The target is a density of 4.02 g/cm³, within 0.10 g/cm³. There are 14 crystals that contain oxygen to choose from. Candidates are calculated one by one, using SevenNet-0 in SevenNet. The table below shows the known mean atomic mass of each candidate.

```
candidate	mean atomic mass (u)
Ba2CaPb3O9 (P-3m1)	72
NaLiTa2O6 (P4/mmm)	49
LiPb2BiO6 (P4/mmm)	73
SiGeN2O (P2_1)	29
Mg5CdO6 (P-6m2)	27
LaFe2BiO6 (R3)	56
MgZn3O4 (P3m1)	36
LiSbSeO (R3m)	56
Al4GeO8 (C2/m)	24
GeO2 (P3_221)	35
In2SiGeO7 (Cm)	40
Ba2ZrTiO6 (P4/mmm)	51
SrZr2PbO6 (P4/mmm)	57
Zr2HfGeO8 (Amm2)	47
```

The choice is guided by earlier results. In crystals that contain oxygen, the mean atomic mass and the density mostly rise together. A higher mean atomic mass points to a higher density.

Al4GeO8 is calculated first. The result is 3.86 g/cm³. This lies below the target. A higher mean atomic mass should help. Mg5CdO6 is taken next, with a mean atomic mass of 27 u. The result is 3.69 g/cm³. Against the rule of thumb, Mg5CdO6 moved the result away from the target. The mean atomic mass is not the only factor. The search continues. As the result is too low, the search moves to a higher mean atomic mass and takes SiGeN2O (29 u), which comes out at 3.64 g/cm³. The result for SiGeN2O moved away from the target. This goes against the rule of thumb. So the mean atomic mass is not all that counts. The search goes on. Since the value is too low, we choose GeO2, whose mean atomic mass is higher, at 35 u. Its result is 4.04 g/cm³. This crystal meets the target of 4.02 g/cm³. The search is complete.